Objective: a formation energy of -0.174 eV/atom ± 0.020 eV/atom among 8 crystals of space group P6_322. Method: r2SCAN in GPAW 26.7.0, one candidate per run. Starting point: volume per atom per candidate, from earlier calculations.

\begin{tabular}{lr}
\hline
candidate & volume per atom (Å³) \\
\hline
NbCu5 & 12.813 \\
Cu5W & 12.440 \\
NbAl5 & 16.034 \\
TaCu5 & 12.785 \\
Al5Mo & 15.158 \\
TaAl5 & 15.978 \\
Al5W & 15.141 \\
Cu5Mo & 12.418 \\
\hline
\end{tabular}

Earlier results for crystals of space group P6_322 show that those with a larger volume per atom mostly have a lower formation energy. This guides the choice of candidates.

The search begins with NbAl5, for which the result is -0.235 eV/atom. This is too low, so a crystal with a smaller volume per atom is next: TaAl5, with 15.978 Å³. It gives -0.188 eV/atom. The value agrees with -0.174 eV/atom within tolerance, which identifies this crystal as the one being searched for.